This report tracks a search among 10 crystals of three elements for a minimum direct gap of 1.1 eV within 0.1 eV, using r2SCAN in the unnamed code, one candidate per run.

For each candidate, the formation energy from earlier calculations is listed below.

```
candidate                  formation energy (eV/atom)
Sc4InN5 (C2/m)                                -1.7211
SiGeO4 (P-3m1)                                -2.2761
BaW2S6 (C2/m)                                 -1.0063
WMoO6 (Pmma)                                  -2.1103
CdPb2Cl6 (I4/mmm)                             -1.2150
NaTaO3 (cubic perovskite)                     -2.8728
ZnPbSe2 (Pmn2_1)                              -0.6795
SnPb6Se7 (R-3m)                               -0.6419
Ga7As6P (R3)                                  -0.4668
SrWS4 (I4_1/a)                                -1.1799
```

Earlier results for crystals of three elements show that those with a higher formation energy mostly have a smaller minimum direct gap. This guides the choice. SrWS4 comes first and gives 1.5 eV. Above target. The next candidate, ZnPbSe2, has a higher formation energy of -0.6795 eV/atom and gives 1.9 eV. ZnPbSe2 breaks the rule of thumb, moving the result away from the target. So formation energy is not all that counts, and the search goes on. Since the value is too high, we pick Ga7As6P, whose formation energy is higher at -0.4668 eV/atom. The result is 1.2 eV. This crystal fits the target within tolerance, so the search stops here.